Here are 12 films that contain oxygen. We want one whose ionisation energy comes to 4.5 eV, within 0.2 eV. Candidates are calculated one after another with PBEsol in VASP 6.6.1.

The mean nearest-neighbour distance of every candidate is known from previous calculations. Here they are.

```
candidate	crystal structure	film	mean nearest-neighbour distance (Å)
MgO(110)	rock salt	7.4 Å	2.038
HfTiO4(010)	Pc	5.3 Å	1.872
Al2O3(0001)	–	9 Å, Al at the surface	1.798
MgZnO2(10-10)	R-3m	5.2 Å	1.916
Bi2Se2O(100)	P4/nmm	4.0 Å	2.450
SrGeTeO6(11-20)	P312	10.2 Å	1.933
HfGeO4(001)	I4_1/a	7.8 Å	1.832
MgZnCdO3(11-20)	P3m1	9.3 Å	2.039
LuYO3(11-20)	P3m1	5.4 Å	2.104
Ba2SnO4(001)	I4/mmm	13.3 Å	2.257
SiGeO4(001)	C2	12.7 Å	1.644
MgSiO3(11-20)	R3c	7.3 Å	1.737
```

In earlier results for films that contain oxygen, those with a larger mean nearest-neighbour distance mostly had a lower ionisation energy. This rule shapes which candidate comes next.

The search opens with LuYO3(11-20). Its ionisation energy is 3.9 eV.

The result is too low. The next pick is MgO(110), with a smaller mean nearest-neighbour distance of 2.038 Å. It returns 4.6 eV.

This crystal is the one the search was looking for.